An electron affinity of 3.28 eV is wanted, within 0.10 eV. The candidates are 9 films with (100) faces that contain sulfur. Each is calculated in turn, with PBEsol in GPAW 26.7.0. The crystal structures were relaxed beforehand with r2SCAN. This is a different method. Earlier calculations give the following values of band gap for the candidates.

```json
[
  {"candidate": "Cd3Se2S(100)", "crystal structure": "Imm2", "film": "6.5 Å", "band gap (eV)": 1.6},
  {"candidate": "ZrSO(100)", "crystal structure": "P4/nmm", "film": "9.0 Å", "band gap (eV)": 1.5},
  {"candidate": "Zn2CdS3(100)", "crystal structure": "Cmc2_1", "film": "17.8 Å", "band gap (eV)": 2.0},
  {"candidate": "Cd3SeS2(100)", "crystal structure": "Imm2", "film": "6.3 Å", "band gap (eV)": 1.7},
  {"candidate": "CsCSN(100)", "crystal structure": "Pnma", "film": "15.9 Å", "band gap (eV)": 4.2},
  {"candidate": "CaSO4(100)", "crystal structure": "Cmcm", "film": "10.5 Å", "band gap (eV)": 5.6},
  {"candidate": "Cd3TeSeS(100)", "crystal structure": "Imm2", "film": "6.5 Å", "band gap (eV)": 1.3},
  {"candidate": "ZrHfS4(100)", "crystal structure": "I-4m2", "film": "5.1 Å", "band gap (eV)": 1.2},
  {"candidate": "InTlS2(100)", "crystal structure": "I4/mcm", "film": "11.6 Å", "band gap (eV)": 1.0}
]
```

Earlier results are available for films with (100) faces that contain sulfur. They show that those with a larger band gap mostly have a smaller electron affinity, and the candidates are chosen accordingly. First, InTlS2(100) is calculated. The result is 4.83 eV. The result is too high. A larger band gap is therefore sought. Zn2CdS3(100) is chosen (2.0 eV), and it gives 4.27 eV. A linear estimate points to a band gap of about 3.8 eV. Among the remaining crystals, CsCSN(100) is closest (4.2 eV). For it, 1.32 eV is found. The search ends without a match. From the results so far and the search rule, the wanted crystal should have a band gap between 2.0 eV and 4.2 eV. No untried candidate falls in this range. The closest result was obtained for Zn2CdS3(100), at 4.27 eV.